The aim is to find, among 12 crystals that contain indium, one with a volume per atom of 14.381 Å³ to within 0.700 Å³. Each candidate was calculated in turn with PBE in VASP.

Known values of the mean atomic mass for the candidates are as follows.

```
candidate         structure  mean atomic mass (u)
AlGaIn2N4                Cm                  47.8
In2Bi           cubic Laves                 146.2
MgInNi2              I4/mmm                  64.1
In2AsP                  R3m                  83.9
YGa2InN4               Pmm2                  49.9
Ta2InC             P6_3/mmc                 122.2
GaIn5N6                  Pm                  60.7
Zn3Al2GaIn3O12           Cm                  40.8
AlIn2BSb4                Pm                  94.3
Zr2InC             P6_3/mmc                  77.3
Tm5Mn2In4              Pbam                 128.5
Al2GaInN4                Pm                  36.8
```

Going by earlier results for crystals that contain indium, candidates with a higher mean atomic mass should mostly have a larger volume per atom, so the choice is made on that basis.

The first candidate is In2Bi, with a volume per atom of 29.711 Å³.

That is too high, so next is a crystal with a lower mean atomic mass: MgInNi2, at 64.1 u. It gives 14.831 Å³.

This is the crystal sought, so the search ends here.